We look for the strain along [100] under uniaxial stress that gives MgTiCo6C2 (P4/mmm) a density of 7.24 g/cm³, within 0.01 g/cm³, using PBEsol calculations in the unnamed code. The available runs cover -2, -1, 0, +1 and +2 % and nothing in between.

We start at +2 % and obtain 7.20 g/cm³.

The value so far is too low. Since stretching a crystal usually lowers its density, the next setting to try is +1 %, which gives 7.24 g/cm³.

With the target reached within the tolerance, no further runs are needed. In total the search took two runs.